The target is a strain normal to the plane of -1.136 % for SnSeS (P3m1), with an accepted deviation of 0.100 %. The required biaxial strain in the (0001) plane is found from a series of PBE+D3(BJ) calculations in VASP. The available settings are limited to -1.6, -0.8, +0.8 and +1.6 %, and no runs are possible at other values.

The search is started at +0.8 %, where -0.683 % is found.

The next setting is +1.6 %, since the value so far is too high and a crystal that is stretched in a plane usually gets thinner across it. The run with +1.6 % returns -1.398 %.

Neither +0.8 % nor +1.6 % gives a result within the tolerance, although the target of -1.136 % lies between their results and no setting exists between them. The nearest result is -1.398 %, obtained for +1.6 %. By straight-line interpolation, the target would be reached at about +1.31 %.